What we want is the pressure at which PdPtSe4 (P2_1/c) has a change in volume per atom of -3.577 %, give or take 0.900 %. To find it, we run rev-vdW-DF2 calculations in VASP 6.6.1. Before guessing, remember that the setting can only be 0.5, 1, 1.5 and 2 GPa, because those are the runs we are able to do.

We start at 2 GPa and get -9.498 %. Because the first run used an extreme setting and undershot, every remaining candidate lies on the same side. Next up is 1.5 GPa, and it comes out at -7.618 %. From a linear estimate based on the last two runs, the target should be near 0.43 GPa, so the next run is at 0.5 GPa, the nearest available, giving -1.692 %. If the change were linear, the target would be at about 0.82 GPa. Nearest to that is 1 GPa, and the run there gives -6.214 %. Between 0.5 GPa and 1 GPa the result crosses -3.577 %, but those are neighbouring settings and neither lands within the tolerance. We stop here. The best we have is 0.5 GPa, giving -1.692 %, and a linear estimate puts the crossing at about 0.71 GPa.